Our task is to find, among 9 films with (001) faces, a crystal whose work function equals 3.29 eV within 0.04 eV. Calculations with PBE in GPAW 26.7.0 are carried out for one candidate at a time.

The mean nearest-neighbour distance of each candidate is known from earlier calculations and is listed in the following table.

| candidate | crystal structure | film | mean nearest-neighbour distance (Å) |
|---|---|---|---|
| W3Mo4(001) | C2/m | 10.5 Å | 2.6342 |
| NbWMo(001) | Cmcm | 11.4 Å | 2.7168 |
| ReTeS(001) | F-43m | 5.1 Å | 2.4652 |
| WMo6(001) | C2/m | 10.4 Å | 2.6215 |
| FeGe(001) | P2_13 | 7.0 Å | 2.3928 |
| WSiGe(001) | C2/m | 18.3 Å | 2.6192 |
| NbW2(001) | I4/mmm | 4.8 Å | 2.6784 |
| TiTa2(001) | – | 10 Å, Ti at the surface | 2.8122 |
| PtSi(001) | Pnma | 12.0 Å | 2.4270 |

Among films with (001) faces, a larger mean nearest-neighbour distance has mostly gone together with a smaller work function in earlier results. We use this tendency to choose among the candidates.

The search starts at WMo6(001), whose calculated work function is 3.82 eV.

Too high a value calls for a larger mean nearest-neighbour distance. The next candidate is TiTa2(001), at 2.8122 Å, and it yields 3.26 eV.

This meets the requirement, and the search is complete after two runs.